To find where the minimum direct gap of WSe2 (single layer) equals 1.764 eV within 0.010 eV, we vary the biaxial strain in its plane and calculate each setting with PBEsol in VASP 6.6.1. We compute this quantity only at -0.5, 0, +0.5 and +1 %.

Starting at 0 %, we obtain a value of 1.692 eV.

This is too low, and a single run does not show which way to go, so we add a second run at −0.5 %, which gives 1.762 eV.

The result meets the tolerance, and no further runs are needed.